Finding the share of Ga replaced by Al that gives Ga3SbAs2 (Imm2) the wanted lattice parameter b

For Ga3SbAs2 (Imm2), we look for the share of Ga replaced by Al at which the lattice parameter b comes to 12.420 Å, allowing 0.001 Å either way. We use AM05 in SIESTA 5.4.2 for each calculation. For this question, the runs are limited to 0, 33.3, 50, 83.3 and 100 %. Other settings cannot be computed here.

We start at 83.3 % and get 12.429 Å. This value is above the target. With only one run, we cannot yet tell which direction helps, so we try 50 % next and get 12.420 Å. This result is within the tolerance, and we are done after two runs.